**Biaxial strain in the (0001) plane needed to reach a target density in ZnCd2SeS2 (P3m1)**

We look for the biaxial strain in the (0001) plane at which the density of ZnCd2SeS2 (P3m1) equals 4.95 g/cm³, allowing a tolerance of 0.01 g/cm³. The answer comes from calculations with Stillinger-Weber in LAMMPS 22 Jul 2025. The data set covers the settings 0, +0.75, +1.5 and +2.25 % and no others.

A first calculation at +2.25 % yields 4.84 g/cm³.

Because stretching a crystal usually lowers its density, a result that is too low tells us which side to search on. The next run uses +0.75 % and gives 4.94 g/cm³. That result is close enough to the target of 4.95 g/cm³, and no further runs are needed.